An effective electron mass of 0.20 mₑ, within 0.02 mₑ, was sought among 9 crystals of space group P6_3/mmc by calculating one candidate at a time with PBE in the unnamed plane-wave code.

The candidates are listed below together with their band gap, as determined in earlier calculations.

| candidate | band gap (eV) |
|---|---|
| LiCuS | 0.76 |
| LiInO2 | 1.86 |
| AlInO3 | 2.16 |
| Zn4AlInO7 | 1.23 |
| Zn4GaInO7 | 0.97 |
| LiScO2 | 3.82 |
| CuInS2 | 0.78 |
| RbScO2 | 3.49 |
| Ca3BAsO3 | 2.22 |

Among crystals of space group P6_3/mmc, a larger band gap has been found in earlier results to go mostly with a larger effective electron mass, and the choice of candidates was guided accordingly. First, LiScO2 was calculated, yielding an effective electron mass of 0.57 mₑ. Too high a result led to the choice of a crystal with a smaller band gap, namely LiInO2 (1.86 eV), which yielded 0.32 mₑ. A straight line through the last two results places the target at a band gap of about 0.92 eV. Of the remaining candidates, Zn4GaInO7 comes nearest (0.97 eV), and it gave 0.17 mₑ. By a linear estimate from the two latest results, the target corresponds to a band gap of about 1.15 eV. The closest remaining candidate, Zn4AlInO7 at 1.23 eV, yielded 0.22 mₑ. The search ended with Zn4AlInO7, whose value of 0.22 mₑ meets the target of 0.20 mₑ.